Target: a mean nearest-neighbour distance of 2.617 Å, within 0.030 Å. Candidates: 15 crystals of space group P4/mmm. Method: AM05 in SIESTA, one candidate per run. The table lists the mean atomic mass of each candidate, which is already known.

| candidate | mean atomic mass (u) |
|---|---|
| Sr2TaRuO6 | 55 |
| MnFe4Co3 | 57 |
| Sc2CuAu | 88 |
| TaP4 | 61 |
| LiSc | 26 |
| FeNi | 57 |
| TiInCN | 47 |
| LiCdAu6 | 163 |
| ZnCdSn2O4 | 60 |
| TiAlMo2 | 67 |
| YScCu2 | 65 |
| SrCuO2 | 46 |
| InNi2Au | 107 |
| HfSF2 | 62 |
| Pb2TeS | 144 |

Earlier results for crystals of space group P4/mmm show that a higher mean atomic mass mostly goes with a larger mean nearest-neighbour distance. This guides the choice.

The search begins with TaP4, which gives 2.301 Å. Since the value is too low, we try Sc2CuAu. Its mean atomic mass of 88 u is higher. The result is 2.842 Å. A straight line through the last two results puts the target at a mean atomic mass of about 77 u. Of the remaining candidates, TiAlMo2 comes nearest, at 67 u. It gives 2.630 Å. The tolerance is met. The search is complete after three runs.